The question was which of 8 films with (11-20) faces reaches a net spin moment per atom of 0.828 μB within 0.040 μB, and we answered it by calculating one candidate at a time with LDA in GPAW. Before the calculations, the structures were relaxed with a different method, PBE. Earlier calculations give the density of states near the Fermi level of each candidate, listed below.

| candidate | crystal structure | film | DOS within 0.2 eV of the Fermi level (states/eV per atom) |
|---|---|---|---|
| Co3Ag2Ru(11-20) | – | 8 Å, Ru at the surface | 1.378 |
| TiMnSb2(11-20) | P-3m1 | 8.0 Å | 0.804 |
| Co3Ag2Pd(11-20) | – | 8 Å, Pd at the surface | 1.254 |
| Ti5Se2S3(11-20) | – | 8 Å, Se at the surface | 1.011 |
| AlCo(11-20) | R-3m | 5.4 Å | 1.049 |
| FeCo(11-20) | R-3m | 5.1 Å | 1.253 |
| Co3Ag2Rh(11-20) | – | 8 Å, Rh at the surface | 1.386 |
| CoAg(11-20) | WC type | 8.1 Å | 1.112 |

The choice is guided by earlier results for films with (11-20) faces, in which a higher density of states near the Fermi level mostly came with a larger net spin moment per atom. We started with AlCo(11-20), which gives 0.359 μB. The value is below the target, and the next candidate therefore has a higher density of states near the Fermi level. For FeCo(11-20), with 1.253 states/eV per atom, the result is 2.213 μB. Joining the last two results by a straight line suggests a density of states near the Fermi level of roughly 1.101 states/eV per atom. The closest remaining candidate is CoAg(11-20), at 1.112 states/eV per atom, which yields 0.846 μB. The target, 0.828 μB, is thus matched within the tolerance, and the search ends with this crystal after three runs.